The target is a band gap of 1.926 eV for TaNbO5 (Pm), within 0.020 eV. I varied the biaxial strain in the (010) plane and calculated each setting with PBE in VASP. At the moment the only settings I can compute are -1, 0, +1 and +2 %.

The first run, at +2 %, gives 2.020 eV.

My first run sat at the very end of the available settings. Its value came out too high. So the search can only move in one direction. I ran +1 % next. The result is 1.931 eV. That result meets the target within the tolerance. No further runs are needed.